Pressure as a control on the volume per atom of CdP2 (Pna2_1)

For CdP2 (Pna2_1), the goal is a volume per atom of 23.0 Å³ within 0.1 Å³, and the pressure that gives it is sought through HSE06 calculations in VASP. The available settings were limited to 0, 1, 2, 3 and 4 GPa.

With the setting at 0 GPa, the first result is 23.4 Å³. The value so far is too high. Since pressure lowers the volume per atom, the next setting is 2 GPa, which gives 22.7 Å³. A straight line through the last two runs reaches the target at about 1.1 GPa. The nearest available setting is 1 GPa, which gives 23.1 Å³. That result lies close enough to 23.0 Å³, so no further run is needed.

All runs described above are listed below in the order in which they were made.

```
pressure (GPa)  volume per atom (Å³)
0                               23.4
2                               22.7
1                               23.1
```